Here we search for the biaxial strain in the (010) plane that gives GaIn4Sb4P (Cm) a strain normal to the plane of -1.15 %, within 0.10 %. Each run is a calculation with r2SCAN in VASP 6.6.1. Only the settings -2, -1, +1 and +2 % can be used for the runs, so we have to pick from this list.

The calculation at -1 % comes first and gives 0.68 %. Our result is too high, so we need to move the setting. We know that a crystal that is stretched in a plane usually gets thinner across it. That points us to +1 %, which gives -0.62 %. A straight line through the last two runs reaches the target at about +1.8 %. The nearest setting available is +2 %, and it gives -1.18 %. This falls within the tolerance, so the search is finished.